Search among crystals that contain germanium for a crystal with a set effective electron mass

The question addressed is which of 11 crystals that contain germanium has an effective electron mass of 0.191 mₑ, within 0.040 mₑ. The effective electron mass is calculated one candidate at a time with PBEsol in GPAW.

Earlier calculations provide the band gap of every candidate, as shown below.

<table>
<tr><th>candidate</th><th>band gap (eV)</th></tr>
<tr><td>Hf2Si3GeN8 (Pm)</td><td>2.115</td></tr>
<tr><td>Y2SiGeO7 (Cm)</td><td>4.428</td></tr>
<tr><td>TiZn2GeO6 (R3)</td><td>2.546</td></tr>
<tr><td>MgAg2GeS4 (Ama2)</td><td>0.591</td></tr>
<tr><td>Sr2Ca2SiGe (Pmn2_1)</td><td>0.385</td></tr>
<tr><td>MgZnGe2O4 (Pm)</td><td>1.712</td></tr>
<tr><td>Hf3GeO8 (P2/m)</td><td>2.429</td></tr>
<tr><td>Pt2GeCO2 (Pc)</td><td>0.593</td></tr>
<tr><td>Ge5PbC6 (P3m1)</td><td>0.909</td></tr>
<tr><td>HfTiGe2O6 (Fm-3m)</td><td>1.670</td></tr>
<tr><td>Ge2OF2 (P4_2/nmc)</td><td>2.695</td></tr>
</table>

The selection is guided by a trend seen in earlier results for crystals that contain germanium: where the band gap is larger, the effective electron mass is mostly larger as well. A first calculation was made for Hf3GeO8, giving 0.518 mₑ. That is too high, so the next candidate should have a smaller band gap: HfTiGe2O6, with a band gap of 1.670 eV. It gives 0.272 mₑ. Since the result was too high, Pt2GeCO2 was chosen next for its smaller band gap of 0.593 eV. A value of 0.398 mₑ was obtained. Contrary to the rule of thumb, Pt2GeCO2 gave a value further from the target, which shows that the band gap does not decide the matter alone. The search was then continued. Since the result was too high, Sr2Ca2SiGe was chosen next for its smaller band gap of 0.385 eV. A value of 0.198 mₑ was obtained. The target of 0.191 mₑ is met by this crystal, so the search is ended here.